For TlBiS2 (R-3m), we look for the uniaxial strain along x that brings the shortest interatomic distance to 2.848 Å, within 0.001 Å. The runs are done with PBE in the unnamed plane-wave code. Runs can only be done at -3, -2.4, -1.8, -1.2, -0.6 and 0 %. Nothing in between is available.

We start at 0 % and obtain 2.866 Å. So far the result is too high. It is known that stretching a crystal usually moves its atoms apart. This points to -1.8 % as the next setting, and it gives 2.850 Å. Not far enough yet, so the search moves on to -2.4 %, which gives 2.844 Å. No available setting meets the tolerance. The neighbours -2.4 % and -1.8 % bracket 2.848 Å, and of these -1.8 % comes closest at 2.850 Å. Linear interpolation puts the target near -2.00 %.